The task is to find, among 11 crystals that contain gallium, a crystal with a band gap of 5.6 eV, to within 0.2 eV. Each candidate is calculated separately with PBE0 in the unnamed plane-wave code. Before the calculations, each structure was relaxed using PBE. The mean atomic mass needs no new calculation. Its values for all candidates are:

| candidate | mean atomic mass (u) |
|---|---|
| AlGaO3 (R32) | 28.9 |
| Lu2AlGaO6 (R3) | 54.3 |
| Al2Ga3Sb5 (R3m) | 87.2 |
| LuSc3Al2Ga2O12 (R3) | 34.8 |
| Ga3SbAs2 (I-4m2) | 80.1 |
| Ga2AsP (P-4m2) | 61.3 |
| LuScAlGaO6 (R3) | 41.3 |
| Ga6Sb2AsP3 (C2) | 69.1 |
| Sc2AlGaInN5 (Cm) | 37.1 |
| LuGaO3 (R3c) | 58.5 |
| Ga2SbP (P-4m2) | 73.0 |

Earlier results for crystals that contain gallium suggest a rule. Those with a higher mean atomic mass mostly show a smaller band gap, and this steers the choice.

1. We start with Ga3SbAs2 and obtain a band gap of 1.2 eV.
2. The value is too low. LuScAlGaO6, with a lower mean atomic mass of 41.3 u, comes next and gives 6.7 eV.
3. Drawing a straight line through the last two results gives a mean atomic mass of about 49.1 u for the target. Next, then, is Lu2AlGaO6 (54.3 u), with 6.6 eV.
4. This is too high, so the next candidate has a higher mean atomic mass: Ga2AsP, with 61.3 u. It gives 2.3 eV.
5. The last two results, joined by a straight line, point to a mean atomic mass near 55.9 u. Running LuGaO3, whose mean atomic mass of 58.5 u is the nearest among those left, gives 5.5 eV.

With this result the target of 5.6 eV is met, and the search among the crystals is complete.